Which of these 10 crystals of three elements has an elastic constant C11 of 286.0 GPa, within 4.0 GPa? We calculate the elastic constant C11 one candidate at a time, using MACE-MPA-0 in MACE. The table lists the mean nearest-neighbour distance for each candidate, from earlier calculations.

| candidate | mean nearest-neighbour distance (Å) |
|---|---|
| Co4IrSi10 (I4/mmm) | 2.3357 |
| HfSi7C8 (R3m) | 1.9131 |
| Hf3V2N5 (R-3m) | 2.1701 |
| Zr2Hf2N3 (R3m) | 2.2700 |
| YScN2 (P4/mmm) | 2.3646 |
| Zr2HfS6 (P-3m1) | 2.5843 |
| TaPdSi (P-62m) | 2.4977 |
| CoNi2Cu (P3m1) | 2.4768 |
| NbAlO4 (P-4m2) | 1.9145 |
| Li2AgP (P6_3/mmc) | 2.5247 |

For crystals of three elements, earlier results show a trend: those with a larger mean nearest-neighbour distance mostly have a lower elastic constant C11. The search uses this.

We start with HfSi7C8. Result: 357.2 GPa.

Too high, so we look for a larger mean nearest-neighbour distance. Hf3V2N5 has 2.1701 Å. It gives 399.0 GPa.

The run on Hf3V2N5 did not follow the mean nearest-neighbour distance trend. The result moved away from the target. The search goes on. To bring the value down I chose CoNi2Cu, with a larger mean nearest-neighbour distance (2.4768 Å). It gives 307.1 GPa.

By a straight line through the last two results, the target lies near 2.5472 Å in mean nearest-neighbour distance. Li2AgP is closest at 2.5247 Å. It gives 104.6 GPa.

A linear estimate puts the target at about 2.4818 Å in mean nearest-neighbour distance. The nearest candidate left is TaPdSi, with 2.4977 Å. Result: 285.1 GPa.

That matches the target of 286.0 GPa. This is the crystal sought.